Search over biaxial strain in the (001) plane for a specified density of Si4GeSnN8 (Pm)

This memo sets out a search for the biaxial strain in the (001) plane giving Si4GeSnN8 (Pm) a density of 4.06 g/cm³ within 0.01 g/cm³, using PBE calculations in VASP. Calculations can only be run at the following settings: 0, +0.8, +1.6 and +2.4 %.

A first calculation at 0 % yields 4.15 g/cm³. It is known that stretching a crystal usually lowers its density. As the present value is too high, the next run uses +0.8 %, which returns 4.11 g/cm³. A straight line through the last two runs suggests +1.80 %. The nearest setting that can be used is +1.6 %, giving 4.07 g/cm³. The result is within tolerance of the target of 4.06 g/cm³, and the search closes here.